The aim was a volume per atom of 11.056 Å³ for ZrHf3O8 (P-4m2), within 0.020 Å³, by adjusting the biaxial strain in the (100) plane. All runs were PET-MAD-S 1.6 calculations in UPET 0.3.1. I should mention that I'm limited to -1.6, -0.8, 0, +0.8 and +1.6 %, and runs at any other setting aren't possible.

At 0 %, the starting point, the result was 11.154 Å³.

So far the value had come out too high. As stretching a crystal usually gives it more volume, the sensible next step was -1.6 %, and that run gave 10.936 Å³.

A linear estimate from the last two points puts the target at roughly -0.72 %, so the next run was at -0.8 %, the closest available setting, giving 11.047 Å³.

That falls within the tolerance, so no further runs were needed.